# Locating the biaxial strain in the (001) plane at which AlGa2BP4 (Pm) reached the desired volume per atom

The question was at which biaxial strain in the (001) plane the volume per atom of AlGa2BP4 (Pm) would reach 17.65 Å³, within 0.08 Å³. Calculations with PBEsol in VASP 6.6.1 were used to answer it. Calculations could be performed at -4.5, -3, -1.5 and 0 %, and at these settings alone.

At 0 %, the first calculation yielded 17.82 Å³. So far the result had been too high. It is known that stretching a crystal usually gives it more volume. The search therefore moved to -1.5 %, and this gave 17.44 Å³. No setting met the tolerance. The target of 17.65 Å³ fell between the results for the adjacent settings -1.5 % and 0 %, of which 0 % came closer with 17.82 Å³. Linear interpolation placed the target at about -0.7 %.